Which of 11 crystals that contain gallium has a Young's modulus of 38.7 GPa, within 6.0 GPa? Candidates were calculated one at a time using PET-MAD-S 1.6 in UPET 0.3.1. The volume per atom of each candidate was already known from earlier calculations and is listed below.

| candidate | structure | volume per atom (Å³) |
|---|---|---|
| Al2GaIn2As5 | Cm | 24.9 |
| GaIn3As2N2 | Pmm2 | 20.0 |
| Mg3GaAs | Pm-3m | 24.8 |
| Li2Ga4PtRh | R-3m | 13.9 |
| Sc5GaN6 | P-6m2 | 13.0 |
| Al2GaP3 | I-4m2 | 20.4 |
| Li2AlGaTe4 | I-4 | 30.0 |
| GaBN2 | P3m1 | 8.6 |
| GaIn2Sb2N | P3m1 | 25.9 |
| Y4AlGa3N8 | P-4 | 14.0 |
| AlGa2BiAs2 | I-4m2 | 25.7 |

Previous results for crystals that contain gallium had shown that a larger volume per atom was mostly accompanied by a lower Young's modulus, and the next pick was based on this. The search started with AlGa2BiAs2, which gave 89.0 GPa. The value was above the target. Li2AlGaTe4 followed, with a larger volume per atom of 30.0 Å³, and yielded 36.6 GPa. This crystal satisfied the criterion, and the search was closed.